The aim here is to find the biaxial strain in the (0001) plane that gives AlInAsP (P3m1) a density of 4.45 g/cm³, within 0.01 g/cm³. All runs use revPBE+D3(BJ), in CP2K. The calculations cover only the settings -2.4, -1.6, -0.8 and 0 %.

The first run, at 0 %, gives 4.35 g/cm³. The next run uses −0.8 % and gives 4.40 g/cm³. This choice follows from the last result, which was too low, and from the fact that stretching a crystal usually lowers its density. A straight line through the last two runs reaches the target at about −1.60 %. The nearest setting available is −1.6 %. It gives 4.45 g/cm³. This is within the tolerance. The search ends here.